For CuSn (NiAs type), the pressure that gives a minimum optical phonon frequency of 114.98 cm⁻¹, within 1.00 cm⁻¹, is sought here with vdW-DF-cx in SIESTA 5.4.2. The accessible settings are limited to 0, 2, 4 and 6 GPa, and no intermediate values can be run.

Starting at 0 GPa, the result is 112.79 cm⁻¹.

With the first run at the end of the available range and its result too low, all remaining candidates lie on one side. 4 GPa is tried next and gives 126.76 cm⁻¹.

Since the results at 0 GPa and 4 GPa bracket the target, 2 GPa is tried next and gives 117.78 cm⁻¹.

No setting meets the tolerance. The target of 114.98 cm⁻¹ lies between the results for 0 GPa and 2 GPa, which are neighbouring settings, but neither result is close enough. The closest is 0 GPa, with 112.79 cm⁻¹. A straight line between the two results reaches the target at about 0.9 GPa.

Below, each run described above appears in the sequence in which it was performed.

| pressure (GPa) | min. optical phonon at Γ (cm⁻¹) |
|---|---|
| 0 | 112.79 |
| 4 | 126.76 |
| 2 | 117.78 |